**Target c-axis lattice thermal conductivity at 300 K of Si (diamond): scan over biaxial strain in the (001) plane**

We searched for the biaxial strain in the (001) plane that brought the c-axis lattice thermal conductivity at 300 K of Si (diamond) to 135.54 W/(m K), within 0.70 W/(m K), using PBEsol calculations in Quantum ESPRESSO. Runs were limited to -1, -0.5, +0.5 and +1 %, and the answer was sought among these settings only.

A first run was made at +0.5 %. It gave 126.38 W/(m K).

Because the value was too low and one run could not tell the direction, the next run was placed at +1 %. It gave 122.14 W/(m K).

A straight line through the last two runs reached the target at about -0.58 %. The nearest available setting was -0.5 %, which gave 132.89 W/(m K).

From the last two runs, a linear estimate placed the target near -0.87 %. We used the closest available setting, -1 %, and obtained 135.17 W/(m K).

This was within the tolerance, and the search ended there.

The following table records every run, in the sequence in which it was done.

<table>
<tr><th>strain (%)</th><th>c-axis lattice thermal conductivity at 300 K (W/(m K))</th></tr>
<tr><td>0.5</td><td>126.38</td></tr>
<tr><td>1</td><td>122.14</td></tr>
<tr><td>-0.5</td><td>132.89</td></tr>
<tr><td>-1</td><td>135.17</td></tr>
</table>